**Targeting a specified lattice parameter a in Ge7C (Cm) through control of share of Ge replaced by Al**

This search seeks the share of Ge replaced by Al for which Ge7C (Cm) has a lattice parameter a of 12.7724 Å, with a tolerance of 0.0060 Å. Each run is a PET-OMat-S calculation performed in UPET. Within this study, a crystal can be evaluated at 0, 3.57, 7.14 and 14.29 % only.

The initial setting is 3.57 %. This gives 12.8001 Å. As the result exceeds the target and its dependence on the setting is not yet known, a second point is taken at 14.29 %, which gives 12.9004 Å. A linear estimate from the two latest runs gives approximately 0.6 %. The nearest available setting is 0 %, where the result is 12.7757 Å. This agrees with the target of 12.7724 Å within the tolerance, and the search ends after three runs.